We want the pressure at which LiBr (rock salt) has a band gap of 4.84 eV, to within 0.04 eV, and we find it with PBE calculations in CP2K. Only 0, 5, 10 and 15 GPa are available as settings for the runs.

At 5 GPa, the first calculation comes out at 5.52 eV. The value is above the target, and it is not yet clear which way the setting should change. At 15 GPa the result is 5.68 eV. The last step made things worse, so the search turns back to 0 GPa on the other side. There the result is 4.85 eV. This is close enough to the target of 4.84 eV, and the search stops.